# Which biaxial strain in the (001) plane brings SiGe (Cm) to the wanted volume per atom?

The task is to find the biaxial strain in the (001) plane that brings the volume per atom of SiGe (Cm) to 22.27 Å³, within 0.05 Å³. Calculations with PBE in VASP answer it. We restrict the search to 0, +1, +2 and +3 %, since the setup allows runs at these settings only.

We begin with a run at 0 %, which gives 21.95 Å³. The result so far is too low. Since stretching a crystal usually gives it more volume, the search moves to +1 %, which gives 22.30 Å³. The result matches 22.27 Å³ within the tolerance, and the search stops after two runs.